At what biaxial strain in the (001) plane would the density of SrAg2Si2 (I4/mmm) reach 6.05 g/cm³, within 0.01 g/cm³? Calculations with PBEsol in the unnamed plane-wave code were used to find out. Only a fixed set of settings was available for the simulations: 0, +1, +2 and +3 %.

A first calculation at 0 % yielded 6.11 g/cm³.

With the current value too high, the search drew on a basic fact: stretching a crystal usually lowers its density. Following it, the next run was made at +1 % and gave 6.05 g/cm³.

This result fell within the tolerance, so no further runs were needed. In all, the search took two runs.